Using MACE-MPA-0 in MACE 0.3.16, I search for the biaxial strain in the (001) plane that gives TiFeBi2O6 (Amm2) a density of 6.70 g/cm³, with a tolerance of 0.03 g/cm³. The workflow only runs at a fixed set of settings, so I can choose among -4.5, -3, -1.5 and 0 % and no other values.

I start at 0 %, which gives 6.41 g/cm³. The value so far is too low. Since stretching a crystal usually lowers its density, I moved to -1.5 %, which gave 6.53 g/cm³.

A linear estimate from the last two runs puts the target near -3.6 %, so I run at -3 %, the closest setting available. It gives 6.64 g/cm³. From the last two runs, a linear estimate gives roughly -3.8 %. I use -4.5 %, as close as the settings allow, and get 6.78 g/cm³. Between the neighbouring settings -4.5 % and -3 % the result passes 6.70 g/cm³, but it lands within the tolerance at neither. The nearest result is 6.64 g/cm³, at -3 %. A straight-line estimate places the target at about -3.6 %.